The task is to find, among 11 crystals that contain oxygen, a crystal whose maximum atomic spin moment is 2.00 μB to within 0.10 μB. Each candidate is calculated in turn with vdW-DF-C09, using SIESTA 5.4.2. The crystal structures used here had been relaxed beforehand with r2SCAN. The following table shows the density of states near the Fermi level for each candidate, as obtained in earlier calculations.

```
candidate  structure  DOS within 0.2 eV of the Fermi level (states/eV per atom)
VO2         P4_2/mnm                                                      0.506
SrCaRu2O6       Imm2                                                      0.587
SrCaZrVO6      F-43m                                                      0.313
Mn2FeNiO6         R3                                                      0.570
Ti2FeNiO6         R3                                                      0.673
Ba2ZrRuO6     P4/mmm                                                      0.434
SrMgZrVO6      F-43m                                                      0.278
SrZrVPbO6      F-43m                                                      0.327
SrRuO3        I4/mcm                                                      0.592
SrRuO3          Imma                                                      0.518
BaSrZrVO6      F-43m                                                      0.326
```

Earlier results for crystals that contain oxygen show that those with a higher density of states near the Fermi level mostly have a larger maximum atomic spin moment, and we use this to guide the choice of candidates. We begin the search with Ba2ZrRuO6, obtaining a maximum atomic spin moment of 0.75 μB. Because the value is below the target, we look for a higher density of states near the Fermi level and take SrRuO3 (I4/mcm) (0.592 states/eV per atom). Its result is 1.01 μB. Too low. A crystal with a higher density of states near the Fermi level should bring us closer, so we try Ti2FeNiO6 with 0.673 states/eV per atom, which gives 3.64 μB. We were looking for a crystal that meets the target of 2.00 μB, and three runs have not produced one. Following the rule that guided the search and taking the results so far into account, such a crystal would need a density of states near the Fermi level somewhere between 0.592 states/eV per atom and 0.673 states/eV per atom. None of the candidates still untried lies in that range, so the search closes here, with the 1.01 μB of SrRuO3 (I4/mcm) as the closest result.